Which of 13 crystals of three elements has a maximum zone-centre phonon frequency without LO shift of 179 cm⁻¹, within 20 cm⁻¹? Candidates are calculated one at a time, using PET-OMat-S in UPET. Each candidate has a mean nearest-neighbour distance from earlier calculations. These are listed below.

```
candidate          mean nearest-neighbour distance (Å)
W3MoO12 (Pmm2)                                   1.873
Ti2CrN3 (C2/m)                                   2.081
HfMo2N3 (P-3m1)                                  2.206
Cu2AgGe (Heusler)                                2.669
Zn4BeSe5 (I-4m2)                                 2.422
Zr2HfN3 (Immm)                                   2.267
AlGa7As8 (P-4m2)                                 2.490
Li6MnO4 (P6_3mc)                                 1.919
NiCu2Sn (F-43m)                                  2.619
Nb5CN4 (R-3m)                                    2.213
Ta2Co3Mo3 (Amm2)                                 2.567
NbCrC (P2/m)                                     2.039
Mg2AsBr (R3m)                                    2.584
```

Earlier results cover crystals of three elements. In these, the maximum zone-centre phonon frequency without LO shift is mostly lower where the mean nearest-neighbour distance is larger. The search uses this as a guide. The opening candidate, NbCrC, yields 719 cm⁻¹. Too high. NiCu2Sn, with a larger mean nearest-neighbour distance of 2.619 Å, comes next. It yields 200 cm⁻¹. Linear estimate for the mean nearest-neighbour distance: about 2.642 Å. Nearest remaining candidate: Cu2AgGe, at 2.669 Å. Result: 165 cm⁻¹. This crystal meets the target of 179 cm⁻¹. The search stops.